## Finding the share of Ti replaced by Zr that gives TiB2 (P6/mmm) a chosen heat capacity at 300 K

For TiB2 (P6/mmm), the task is to locate the share of Ti replaced by Zr that gives a heat capacity at 300 K of 15.1 J/(K·mol of atoms), with a tolerance of 0.1 J/(K·mol of atoms). The runs are done with PBEsol in VASP 6.6.1. The calculations can only be run at the following settings: 0, 33.3, 66.7 and 100 %.

We start at 66.7 % and obtain 15.7 J/(K·mol of atoms). The result is too high, but from one point we cannot yet see the direction. A second run at 100 % gives 16.1 J/(K·mol of atoms).

The direction was wrong, and we switch to 0 %, on the other side. There the value is 14.6 J/(K·mol of atoms). A straight line through the last two runs reaches the target at about 33 %. The nearest setting available is 33.3 %, which gives 15.1 J/(K·mol of atoms). This agrees with the target within the tolerance, which concludes the search.

For reference, the runs described in this section are gathered below, listed in the order in which they were performed.

```
share replaced (%)  isobaric heat capacity at 300 K (J/(K·mol of atoms))
66.7                                                                15.7
100                                                                 16.1
0                                                                   14.6
33.3                                                                15.1
```